## Finding the strain along [1-100] under uniaxial stress at which Hf2Ti2C3N (R3m) reaches a target transverse strain

For Hf2Ti2C3N (R3m), which strain along [1-100] under uniaxial stress brings the transverse strain to -0.333 %? We accept a result within 0.030 %. Calculations are done with PET-OMAD-S, using UPET 0.3.1. The available settings are -1.6, -0.8, +0.8 and +1.6 %. No other values can be run.

The search begins at +0.8 %, where the value is -0.176 %. We try +1.6 % next, because the value is too high and a crystal that is stretched in one direction usually shrinks across it. The run gives -0.343 %. The result lies within the tolerance, so the search is over.